## Target lattice parameter b for NiPtSi2 (Pm): search over share of Ni replaced by Pd

Calculations with RPBE in SIESTA 5.4.2 are used to determine the share of Ni replaced by Pd at which the lattice parameter b of NiPtSi2 (Pm) equals 3.491 Å, within 0.003 Å. Calculations are available only at the following settings: 0, 25, 50, 75 and 100 %.

At 75 %, the first run yields 3.527 Å. The result exceeds the target. To establish the direction, a second run is made at 25 %. It gives 3.501 Å. From a straight line through the two latest runs, the target lies at about 6 %. The nearest setting available is 0 %. It gives 3.491 Å. The result agrees with the target of 3.491 Å within the tolerance, so no further runs were made.